The question here is at which biaxial strain in the (0001) plane the effective hole mass of WMoSeS3 (P3m1) reaches 0.798 mₑ, to within 0.010 mₑ. We answer it with PBE+D3(BJ) calculations in GPAW 26.7.0. The set of possible runs is fixed: -2, -1, 0, +1 and +2 %.

We start at 0 %, which gives 0.730 mₑ.

The value is too low, but one run alone does not tell us which way to move. A second run at -1 % gives 0.794 mₑ.

That is within the tolerance, and the search is complete.